Using SIESTA and PBEsol+D3(BJ), the minimum direct gap is calculated for candidates from a set of 8 crystals of four elements, one at a time, until a value within 0.09 eV of 1.26 eV is found. The crystal structures were relaxed beforehand with HSE06.

For guidance, the previously known mean atomic mass of each candidate is listed.

```
candidate          mean atomic mass (u)
Ba2ZnAsN (P2_1/m)                 85.79
CuCSN (P6_3mc)                    30.41
Mg2AlAgS4 (I-42m)                 38.96
Zn4SiSn3P8 (C2)                   55.85
Ba4BiPSe (I4mm)                  124.03
Ba4BiPO (I4mm)                   115.04
CdCu2SiTe4 (Ama2)                 97.25
Ba4BiPS (I4mm)                   117.33
```

Selection rule, valid for crystals of four elements: a higher mean atomic mass mostly indicates a smaller minimum direct gap, according to earlier results.

The first candidate is Ba2ZnAsN. Its minimum direct gap is 0.78 eV.

Since the value falls short of the target, the search moves to a lower mean atomic mass. Zn4SiSn3P8, at 55.85 u, gives 1.29 eV.

This crystal is the one sought, and the search ends.